Our question concerns MgZnO2 (R3m): which biaxial strain in the (0001) plane yields an in-plane stress of 4.2 GPa within 0.4 GPa? We proceed by running PET-MAD-S 1.6 calculations in UPET. Calculations are available only at -1.6, -0.8, +0.8 and +1.6 %, so the answer has to be one of these settings.

A first calculation at -0.8 % yields -2.0 GPa. With the value too low, the relevant fact is that more stretching needs more tensile stress. Accordingly the next run uses +1.6 %, giving 4.2 GPa. That is close enough to 4.2 GPa, and the search stops after two runs.